**Locating the pressure at which HfN (rock salt) attains a target Poisson's ratio**

The target is a Poisson's ratio of 0.2560 ± 0.0006 for HfN (rock salt). The pressure is varied and each setting is evaluated with PBEsol in VASP. Calculations are available only at the following settings: 0, 3, 6 and 12 GPa.

The search starts at 0 GPa, giving 0.2542.

An extreme setting was tried first. Its result was too low, which leaves only the settings on one side of it. Of these, 3 GPa is run next and gives 0.2574. The search ends without a match. Adjacent settings 0 GPa and 3 GPa bracket the target of 0.2560, yet both results fall outside the tolerance. The nearest result is 0.2574, from 3 GPa, and a straight line between the two reaches the target near 1.7 GPa.